Calculations with PBEsol in VASP are used to find, among 15 crystals that contain cadmium, a crystal whose formation energy equals -1.1119 eV/atom to within 0.0500 eV/atom. Only one candidate is calculated at a time. The following table lists the mean nearest-neighbour distance of the candidates as determined in earlier calculations.

```
candidate    structure  mean nearest-neighbour distance (Å)
Sc3Cd2AgSn3       Amm2                               2.8391
Cd4HgTe4S         Imm2                               2.6990
Cd3Pt3Sn2           Pm                               2.7110
MgCdHgSe3         P3m1                               2.6100
Mg3Cd3Sb4        P-42m                               2.8694
CdPbSeS          I-4m2                               2.7266
CdSnPbSe3           Cm                               2.8934
MnCd3O4          Pm-3m                               2.3219
TiCd2SnO6           R3                               2.0247
Zn5CdO6             R3                               1.9883
ZrCd3           I4/mmm                               3.0029
Al3CdPd2          Fmm2                               2.6078
Zn3CdSe2S2         R3m                               2.3818
CdPbSe2           R-3m                               2.8878
CdPbSe2           P3m1                               2.7062
```

For crystals that contain cadmium, a larger mean nearest-neighbour distance has been found in earlier results to go mostly with a higher formation energy, and the selection was guided accordingly. For CdPbSe2 (R-3m), the first candidate, the formation energy is calculated to be -0.5014 eV/atom. This result is too high, so a crystal with a smaller mean nearest-neighbour distance is taken next: Al3CdPd2, with a mean nearest-neighbour distance of 2.6078 Å. It gives -0.4588 eV/atom. The result for Al3CdPd2 departs from the target despite the rule of thumb. Since the mean nearest-neighbour distance is evidently not all that matters, the search is continued with the remaining candidates. With the result above the target, MnCd3O4 is selected next for its smaller mean nearest-neighbour distance of 2.3219 Å. This yields -1.0802 eV/atom. This crystal is thus the one sought, and no further candidates were calculated. In total, three runs were made.